## Finding the right volume per atom among crystals that contain aluminium

We looked among 12 crystals that contain aluminium for one whose volume per atom came to 25.38 Å³, within 0.60 Å³, calculating one candidate after another with PET-OMat-S in UPET 0.3.1. The mean atomic mass was already known for every candidate, as the table below lists.

| candidate | structure | mean atomic mass (u) |
|---|---|---|
| AlH3 | Fd-3m | 7.5 |
| La2LuAlO6 | R-3 | 57.6 |
| Al3Sb2P | Imm2 | 59.2 |
| Al3AsP2 | P3m1 | 36.3 |
| BaAl4 | I4/mmm | 49.1 |
| La2AlNiO6 | R-3 | 45.9 |
| AlIn2As3 | P3m1 | 80.2 |
| MnAlInCo | Imma | 63.9 |
| AlGa3In2As6 | Cm | 76.3 |
| Y2ScAlIn4N8 | P3m1 | 51.3 |
| Al3InSbAsP2 | Pmm2 | 56.8 |
| Cs3NbAl2Ge3 | P-62m | 84.8 |

The choice of candidates drew on a pattern seen earlier in crystals that contain aluminium: where the mean atomic mass was higher, the volume per atom was mostly larger as well. The calculation for La2LuAlO6, the first candidate, gave 12.90 Å³. With the result too low, the next pick was Cs3NbAl2Ge3, whose mean atomic mass was higher at 84.8 u. It gave 35.12 Å³. Fitting a straight line to the two latest results gave a mean atomic mass of about 72.9 u. The nearest remaining candidate, AlGa3In2As6 with 76.3 u, yielded 25.65 Å³. That was close enough to 25.38 Å³, so this crystal was the one the search had been looking for. It took three runs.